**Finding the share of I replaced by Cl that gives KI (rock salt) a chosen band gap**

Runs in VASP 6.6.1 with PBEsol are used to find the share of I replaced by Cl at which the band gap of KI (rock salt) comes to 4.024 eV, to within 0.060 eV. The choice is restricted to 0, 25, 50, 75 and 100 %.

The first run, at 75 %, gives 4.520 eV.

That is too high, and one run does not show which way to go. A second run at 100 % gives 5.092 eV.

Drawing a straight line through the last two results puts the target near 53 %. At 50 %, the nearest available, the value is 4.210 eV.

Closer, but not there yet. Going on to 25 % gives 4.039 eV.

This is close enough, and the search ends.